Here is how I looked for the pressure that brings the lattice parameter c of V12AlSn3 (Pmmm) to 9.64 Å, within 0.01 Å. All runs used r2SCAN in VASP. Runs are possible at 0, 5, 10 and 20 GPa and at no setting in between.

At 20 GPa, the first result was 9.43 Å. With the current value too low, and given that pressure usually shortens the lattice parameters, the sensible next step was 5 GPa. It produced 9.64 Å. Since that falls inside the tolerance, no further runs were needed. In total it took two runs.